Screening crystals of space group Imm2 for a target band gap

The task is to find, among 12 crystals of space group Imm2, one whose band gap is 1.695 eV, within 0.100 eV. I calculate candidates one by one with optB88-vdW in CP2K. For the structures, I rely on relaxations done with r2SCAN before the present calculations.

The table below lists the mean atomic mass of each candidate, which is already known.

```
candidate,mean atomic mass (u)
NaLi2C3,12
HfTi2MoN2,66
TaWN2,98
Zn3SeS2,57
NaLiC2,13
ZrTiSnPbO6,56
Ti3MoN2,45
Mg6Zn2Te7Se,78
YScInN3,48
Na5LiC6,16
Hf3MoN2,110
ZrNbSnPbO6,61
```

The choice follows a trend from earlier results for crystals of space group Imm2: a higher mean atomic mass mostly comes with a smaller band gap. For Na5LiC6, the first candidate, the band gap comes out at 3.621 eV. Since the result lies above the target, I pick ZrTiSnPbO6, whose mean atomic mass is higher at 56 u. It gives 1.645 eV. It falls within the tolerance, so this crystal is the one, found after two runs.